Calculations with MACE-MPA-0 in MACE, one candidate at a time, look for a density of 9.5 g/cm³ within 0.2 g/cm³ among 10 crystals that contain iron.

The candidates with their known mean atomic mass:

```
candidate            mean atomic mass (u)
HfFeCoNi (P4mm)                     87.99
VFe2CoN (Pmmm)                      47.11
Fe2Ru (Fmmm)                        70.92
Fe9PtSn2 (Cmmm)                     77.93
Ta4Fe4BiSb3 (P-43m)                126.79
La2VFeO6 (P4/mmm)                   48.06
Fe2PdRu (P4/mmm)                    79.80
FeSeS (Pmn2_1)                      55.63
Fe4Si3Sn (R3)                       53.29
FeCu3 (Cu3Au type)                  61.62
```

Previous results for crystals that contain iron mostly pair a higher mean atomic mass with a higher density, and candidates are chosen accordingly.

Candidate 1 is HfFeCoNi, with a density of 10.6 g/cm³. The value is above the target, so the next candidate has a lower mean atomic mass. This is Fe2Ru (70.92 u), which gives 9.1 g/cm³. Linear estimate for mean atomic mass: about 75.47 u. Next Fe9PtSn2, the nearest remaining at 77.93 u: 9.5 g/cm³. This crystal is the one looked for, and the search ends here.